**Which biaxial strain in the (001) plane brings the strain normal to the plane of AlInCu2O4 (C2/m) to a set value**

Using PBEsol in the unnamed plane-wave code, we calculate the strain normal to the plane of AlInCu2O4 (C2/m) at several values of the biaxial strain in the (001) plane until it reaches −0.846 %, within 0.090 %. Calculations are available only at -1, -0.5, +0.5 and +1 %, so the answer has to be chosen from among these settings.

At −1 %, the first run gives a value of 0.883 %.
We know that a crystal that is stretched in a plane usually gets thinner across it. With the value so far too high, this tells us to continue with −0.5 %, and that run yields 0.439 %.
Drawing a straight line through the last two results, we expect the target near +0.95 %. We therefore run at +1 %, the closest available setting, and obtain −0.863 %.
With this result inside the tolerance, the search is finished.

In order of execution, the runs just described are summarised below.

| strain (%) | normal strain (%) |
|---|---|
| −1 | 0.883 |
| −0.5 | 0.439 |
| 1 | −0.863 |